For AuTe2I (Pmma), what share of Te replaced by P gives a volume per atom of 25.02 Å³ within 0.30 Å³? Calculations with PBEsol, done in VASP 6.6.1, will tell us. Runs were not possible at arbitrary settings. We could use 0, 25, 50, 75 and 100 % and no others.

We begin at 100 % and obtain 23.48 Å³.
We started at the edge of the range of settings. That result was too low, which left only the settings on one side as candidates. Of these, 50 % came next, with a result of 26.83 Å³.
Drawing a straight line through the last two results, we expect the target near 77 %. We take the closest setting we can, 75 %, and get 25.12 Å³.
That is close enough to the target of 25.02 Å³, and no further runs were needed. In total the search took three runs.